Problem: 13 crystals with the zinc-blende structure are candidates for a maximum zone-centre phonon frequency without LO shift of 483.2 cm⁻¹, within 10.0 cm⁻¹. We calculate them one by one with PBE in Quantum ESPRESSO.

Below, bulk modulus for each candidate, taken from earlier calculations.

```
candidate,bulk modulus (GPa)
BeTe,57.2
RbF,17.4
BN,371.8
MgO,114.1
BeSe,75.7
CuI,38.0
ZnTe,44.2
TlCl,12.8
CdSe,44.9
CdO,92.4
ScN,139.7
GePb,35.5
GeSn,45.4
```

Use the trend found earlier for crystals with the zinc-blende structure: a higher bulk modulus mostly means a higher maximum zone-centre phonon frequency without LO shift.

Candidate 1 is CdSe, which gives 154.9 cm⁻¹. Since the value is too low, ScN follows, its bulk modulus being higher at 139.7 GPa. It yields 483.5 cm⁻¹. This crystal meets the tolerance and ends the search.